## Determination of the biaxial strain in the (001) plane that yields a target density in Sr3ZrHf2O9 (P4/mmm)

Using the unnamed code at the PBEsol level, we search for the biaxial strain in the (001) plane at which the density of Sr3ZrHf2O9 (P4/mmm) equals 6.79 g/cm³ within 0.03 g/cm³. The available runs are restricted to settings of -3, -1.5, 0, +1.5 and +3 %.

At +1.5 %, the first result is 6.64 g/cm³.

The current value is too low. As stretching a crystal usually lowers its density, the appropriate next setting is 0 %, for which the calculation returned 6.80 g/cm³. The result agrees with the target of 6.79 g/cm³ within the tolerance, which concludes the search.